**A screen of crystals of space group I-4m2 for a desired Fermi velocity**

The aim is to identify, among 9 crystals of space group I-4m2, one with a Fermi velocity of 2.67 ×10⁵ m/s within 0.08 ×10⁵ m/s, and to this end the candidates are calculated one at a time with PBEsol in VASP. As a starting point, the table below collects the mean nearest-neighbour distance of each candidate, as obtained in earlier calculations.

| candidate | mean nearest-neighbour distance (Å) |
|---|---|
| AlCoNiRh | 2.544 |
| CoNiCu2 | 2.480 |
| MgAl2Ga | 2.909 |
| AlCoNiRu | 2.552 |
| CoNi2Pd | 2.528 |
| TlAgS2 | 2.589 |
| RbMnTe2 | 2.873 |
| NbRuSi2 | 2.571 |
| CoCuPt2 | 2.618 |

Among crystals of space group I-4m2, a larger mean nearest-neighbour distance has mostly gone together with a higher Fermi velocity in earlier results, which provides a guide for the search.

The search opens with MgAl2Ga, for which the Fermi velocity comes to 12.33 ×10⁵ m/s. Since this is too high, a crystal with a smaller mean nearest-neighbour distance is taken next: CoNiCu2, with a mean nearest-neighbour distance of 2.480 Å, which gives 2.13 ×10⁵ m/s. A linear estimate based on the last two results suggests a mean nearest-neighbour distance of about 2.503 Å. Of the remaining crystals, CoNi2Pd (2.528 Å) lies nearest to this, and its result is 2.69 ×10⁵ m/s. With this result, the crystal in question is identified as the one that was sought, after three runs in total.